## Pressure and the Fermi velocity of AlBAsN (Pmm2)

The aim is to find the pressure at which the Fermi velocity of AlBAsN (Pmm2) reaches 8.63 ×10⁵ m/s, within 0.02 ×10⁵ m/s. This is determined by calculations with WC in GPAW 26.7.0. The structures used here had been relaxed previously with a separate method, PBEsol. The setting can take only the values 0, 4, 8 and 12 GPa, and no others are available for calculation.

Starting at 0 GPa, the calculation gives 8.20 ×10⁵ m/s. The value from the first run was too low, and that run already used an extreme setting. So the search can only go one way. 8 GPa comes next and gives 8.56 ×10⁵ m/s. The direction was correct, though the step was too small. At 12 GPa, further along, the result is 8.64 ×10⁵ m/s. As this is within the tolerance of the target value, no further runs were made. The search required three runs.